### Finding the pressure that gives Ca (fcc) a chosen Drude plasma energy

Using optB88-vdW in VASP 6.6.1, we look for the pressure that brings the Drude plasma energy of Ca (fcc) to 2.78 eV, within 0.05 eV. Calculations are available at 0, 0.5, 1 and 2 GPa and at no other settings.

At 1 GPa, the first run gives a value of 3.40 eV. The result lies too high. One point alone does not show the trend, so we add a run at 0 GPa, which yields 3.84 eV. The last two runs define a straight line, which crosses the target at about 2.41 GPa. At 2 GPa, the nearest available setting, the result is 2.81 eV. With this result close enough to 2.78 eV, the search ends after three runs.